Search among crystals of space group F222 for a target phonon-limited resistivity at 300 K

Among 12 crystals of space group F222, one with a phonon-limited resistivity at 300 K of 11.53 μΩ cm within 0.50 μΩ cm is sought. PBEsol calculations in the unnamed code treat one candidate at a time.

The following values of Drude plasma energy come from earlier calculations on the candidates.

```json
[
  {"candidate": "TiVSi2Ge2", "Drude plasma energy (eV)": 3.8},
  {"candidate": "HfTiSi4", "Drude plasma energy (eV)": 5.4},
  {"candidate": "HfTiSi2Ge2", "Drude plasma energy (eV)": 5.3},
  {"candidate": "TiVSi4", "Drude plasma energy (eV)": 3.8},
  {"candidate": "TiMoSi2Ge2", "Drude plasma energy (eV)": 3.5},
  {"candidate": "TiWSi4", "Drude plasma energy (eV)": 3.5},
  {"candidate": "TiSiGe", "Drude plasma energy (eV)": 5.0},
  {"candidate": "ZrTiSi4", "Drude plasma energy (eV)": 5.2},
  {"candidate": "TiMoSi4", "Drude plasma energy (eV)": 3.3},
  {"candidate": "TiNbSi4", "Drude plasma energy (eV)": 4.2},
  {"candidate": "ZrTiSi2Ge2", "Drude plasma energy (eV)": 5.1},
  {"candidate": "TiNbSi2Ge2", "Drude plasma energy (eV)": 4.2}
]
```

In earlier results for crystals of space group F222, those whose Drude plasma energy is higher mostly have a lower phonon-limited resistivity at 300 K. The selection follows this rule, restricted to crystals of space group F222.

Starting with TiSiGe, the calculated phonon-limited resistivity at 300 K is 12.72 μΩ cm. The next candidate, ZrTiSi2Ge2, has a higher Drude plasma energy of 5.1 eV and gives 14.57 μΩ cm. ZrTiSi2Ge2 goes against the expected trend and lands further from the target. The Drude plasma energy alone does not decide, and the search goes on. The next candidate, HfTiSi2Ge2, has a higher Drude plasma energy of 5.3 eV and gives 13.72 μΩ cm. This is too high, so a crystal with a higher Drude plasma energy is next: HfTiSi4, with 5.4 eV. It gives 11.75 μΩ cm. The value lies within the tolerance, so this crystal is the answer to the search.